## Finding a crystal with a given band gap among crystals that contain magnesium

This search looks through 9 crystals that contain magnesium for a band gap of 3.7 eV, within 0.1 eV. I ran HSE06 calculations in VASP for one candidate after another. The crystal structures were relaxed beforehand with r2SCAN+rVV10. I list the candidates with their mean atomic mass, which was available before the search.

```
candidate   structure  mean atomic mass (u)
Mg2ZnSn3O6         Pm                  47.2
MgGe2          rutile                  56.5
MgSn3O4          Amm2                  55.6
MgC2           rutile                  16.1
MgSi2          rutile                  26.8
MgO            P4/mmm                  20.2
Mg2ZnGe3O6         Pm                  35.7
MgCdSn2O4        P4mm                  54.8
MgS              Cmcm                  28.2
```

Among crystals that contain magnesium, earlier results indicate that a higher mean atomic mass usually comes with a smaller band gap. This tells me which candidate to try. Starting candidate: MgO, result 3.3 eV. Since the value falls short of the target, I took MgC2, whose mean atomic mass is lower at 16.1 u. The result was 3.7 eV. This is the crystal the search was meant to find, and no further candidates need checking.